# Setting the density of TiTaO4 (Cmmm) by adjustment of pressure

The task is to determine the pressure at which the density of TiTaO4 (Cmmm) reaches 7.58 g/cm³, within 0.01 g/cm³. This is addressed by calculations with PBEsol in GPAW 26.7.0. Only the following settings can be evaluated: 0, 2.5, 5, 7.5 and 10 GPa.

The first run, at 0 GPa, gives 7.28 g/cm³. With the result too low, the next setting is chosen on the side indicated by physics: pressure raises the density. The run at 5 GPa returns 7.44 g/cm³. From a straight line through the previous two points, the target should be reached at roughly 9.4 GPa. The next run, at 10 GPa, gives 7.58 g/cm³. This is within the tolerance of the target, and the search ends.